Calculations with PBEsol in SIESTA were run on 15 films with (001) faces, one at a time, to find one whose net spin moment per atom reached 0.76 μB within 0.06 μB.

The table below records the density of states near the Fermi level of the candidates, taken from earlier calculations.

```
candidate        crystal structure                     film  DOS within 0.2 eV of the Fermi level (states/eV per atom)
CrFeNiO3(001)                    –  13 Å, Cr at the surface                                                      0.825
TiAl2Ru2(001)                    –  14 Å, Ti at the surface                                                      0.648
MnSe2(001)                    Pa-3                    8.7 Å                                                      0.642
Fe2MoB4(001)                  Immm                   18.8 Å                                                      0.504
CoCu2(001)                  I4/mmm                   22.0 Å                                                      0.842
HfVSe4(001)                 P2_1/c                   11.9 Å                                                      0.441
Al4FeCo(001)                     –  13 Å, Fe at the surface                                                      0.758
CoRh(001)                     C2/m                   17.3 Å                                                      1.588
NiPd(001)                        –   9 Å, Pd at the surface                                                      1.526
MgMn2AlGe2(001)                  –  12 Å, Mg at the surface                                                      0.403
VO2(001)                    rutile                    5.6 Å                                                      0.486
Fe2Co4Pd3(001)                   –  12 Å, Fe at the surface                                                      1.235
Co2Cu(001)                    P2/m                   18.2 Å                                                      1.094
Mn2AlInGe2(001)                  –  12 Å, In at the surface                                                      0.494
CoS2(001)                     Pa-3                    8.1 Å                                                      0.490
```

Among films with (001) faces, a higher density of states near the Fermi level had mostly gone with a larger net spin moment per atom in earlier results. The search was steered by this.

The search began with Mn2AlInGe2(001). Result: 0.57 μB.

Result too low. Moved to a higher density of states near the Fermi level with MnSe2(001) (0.642 states/eV per atom): 0.78 μB.

The value fell within the tolerance, so the search ended with this crystal.